## The density of AlIn2Te2S2 (P3m1) as a function of pressure

My aim in this section is to find the pressure at which AlIn2Te2S2 (P3m1) attains a density of 5.23 g/cm³, to within 0.03 g/cm³. The calculations were done with PBE+D3(BJ), using Quantum ESPRESSO. The available data are limited to the settings 0, 1.5, 3 and 4.5 GPa.

A first calculation at 0 GPa yields 5.01 g/cm³. The value so far is too low. Since pressure raises the density, I move to 1.5 GPa, which gives 5.16 g/cm³. The direction was right, the distance too small. Going on to 3 GPa, I find 5.29 g/cm³. No setting meets the tolerance. The target of 5.23 g/cm³ lies between the results for 1.5 GPa and 3 GPa, two neighbouring settings, but neither comes close enough. The nearer of the two is 3 GPa, with 5.29 g/cm³, and a straight line between the two results reaches the target at about 2.3 GPa.